Finding the strain along [100] under uniaxial stress that gives HfCoNi2Si4 (Pm) a target density of states near the Fermi level

For HfCoNi2Si4 (Pm) we ask which strain along [100] under uniaxial stress gives a density of states near the Fermi level of 0.417 states/eV per atom within 0.005 states/eV per atom. The answer comes from a series of WC calculations carried out in SIESTA. The structures used here had already been relaxed with another method, PBEsol. Our choice is restricted to -2, -1, 0, +1 and +2 %, because these are the only settings at which a run can be done.

The starting run at +1 % comes out at 0.436 states/eV per atom. We are above the target and need a second point to find the direction. At −1 % the result is 0.481 states/eV per atom. A linear estimate from the last two runs puts the target near +1.8 %. We run at +2 %, the closest available setting, and get 0.416 states/eV per atom. Since this lies within the tolerance, we stop here.